### Selecting from crystals that contain nitrogen by effective electron mass

Sought here is a crystal among 10 crystals that contain nitrogen with an effective electron mass of 0.24 mₑ, within 0.01 mₑ. Values come from PBEsol in Quantum ESPRESSO 7.5, one candidate at a time. Geometries come from an earlier relaxation with LDA.

The band gap of each candidate is known from earlier calculations, as listed below.

```
candidate            band gap (eV)
Ga4InN5 (R3m)                 0.72
Cs2Zn3TeN2 (P6/mmm)           0.75
YScGaInN4 (P2/m)              1.50
ScInN2 (R-3m)                 1.85
KLi2BN2 (I4/mmm)              3.50
ScIn5N6 (P31m)                0.72
Mg4SiGe3N8 (P1)               3.31
Mg4Si3GeN8 (P1)               3.87
Zn2SiGeN4 (Pc)                2.83
Mg2SiGeN4 (Pc)                3.60
```

Among crystals that contain nitrogen, earlier results show that a larger band gap mostly goes with a larger effective electron mass, and the choice follows this.

First up: KLi2BN2, with an effective electron mass of 0.50 mₑ. With the value too high, YScGaInN4 is tried next for its smaller band gap of 1.50 eV. Result: 0.45 mₑ. Too high. Turning to a smaller band gap, the next candidate is ScIn5N6 (0.72 eV), which gives 0.13 mₑ. From the last two results, a straight line points to a band gap near 0.99 eV. Running Cs2Zn3TeN2, at 0.75 eV, gives 0.23 mₑ. That matches the target of 0.24 mₑ, so this is the crystal the search was looking for. Total: four runs.